## Target volume per atom for MoC (P6_3/mmc): a search over pressure

The aim is to find the pressure at which MoC (P6_3/mmc) has a volume per atom of 10.00 Å³, to within 0.02 Å³. I use PBEsol in the unnamed code. Available settings: 0, 4, 8 and 12 GPa. Calculations at other settings are not possible.

I start at 0 GPa and obtain 10.23 Å³. So far the result is too high. Because pressure lowers the volume per atom, the next run used 4 GPa. It gives 10.12 Å³. Fitting a straight line to the last two runs, I expect the target near 8.4 GPa. The run at 8 GPa, the nearest option, gives 10.01 Å³. It matches the target of 10.00 Å³ within the tolerance. Search complete.

The table below lists every run described above, in the order I made them.

```
pressure (GPa),volume per atom (Å³)
0,10.23
4,10.12
8,10.01
```